**Control of the pressure to set the volume per atom of Si5Ge3Sn2 (R3m)**

Objective: the pressure at which Si5Ge3Sn2 (R3m) has a volume per atom of 23.971 Å³, to within 0.030 Å³. Method: GFN1-xTB as implemented in tblite. Calculations are available only at the following settings: 0, 0.5, 1 and 2 GPa.

The first setting, 0 GPa, yields 24.327 Å³. The result so far is too high. Given that pressure lowers the volume per atom, 1 GPa is chosen next and yields 23.989 Å³. This lies within the tolerance, and the search ends.